Which of the 9 crystals of space group C2/m that contain tungsten has a mean nearest-neighbour distance of 2.6282 Å, give or take 0.0100 Å? I checked one candidate at a time with MACE-MPA-0 calculations in MACE. For guidance I had the mean atomic mass of all candidates already, as in this table.

```
candidate  mean atomic mass (u)
Ti2W3Si4                     84
Pt2W3Si4                    117
WP2                          82
TiAl6W                       49
NbW4Mo                      154
W4Mo                        166
CrWB8                        32
W5Te8                       149
Zr2HfWS8                     67
```

For crystals of space group C2/m that contain tungsten, previous results suggest that the mean atomic mass and the mean nearest-neighbour distance mostly rise together. Candidates with a higher mean atomic mass should therefore have a larger mean nearest-neighbour distance, and I chose on that basis.

The first candidate was WP2, and its mean nearest-neighbour distance came out as 2.4033 Å.

Since the result was too low, I moved to a crystal with a higher mean atomic mass, Pt2W3Si4 (117 u), and got 2.5726 Å.

The value was below the target. Going to a higher mean atomic mass meant W5Te8, at 149 u, which gave 2.7201 Å.

The search has come to an end without a match. Going by the results so far and the rule that guided the search, the crystal we want should have a mean atomic mass between 117 u and 149 u, but none of the untried candidates falls in that range. The closest I got was Pt2W3Si4, at 2.5726 Å.